The question here is at which biaxial strain in the (001) plane the density of Al2InN3 (I-4m2) reaches 4.886 g/cm³, within 0.010 g/cm³. Calculations with optB88-vdW in VASP are used to answer it. Calculations are available only at the following settings: -4.5, -3, -1.5 and 0 %.

The search opens with a run at -4.5 %, which gives 5.006 g/cm³. With the result too high, we can rely on a simple physical fact: stretching a crystal usually lowers its density. The setting that this suggests next is -1.5 %, and it gives 4.851 g/cm³.

The runs at -4.5 % and -1.5 % fall on either side of the target. A run at -3 %, between the two, gives 4.924 g/cm³. Neither -3 % nor -1.5 % gives a result within the tolerance, although the target of 4.886 g/cm³ lies between their results. Since they are neighbouring settings, there is nothing left to try. We report -1.5 % as the closest, with 4.851 g/cm³, and note that a straight line between the two results reaches the target near -2.2 %.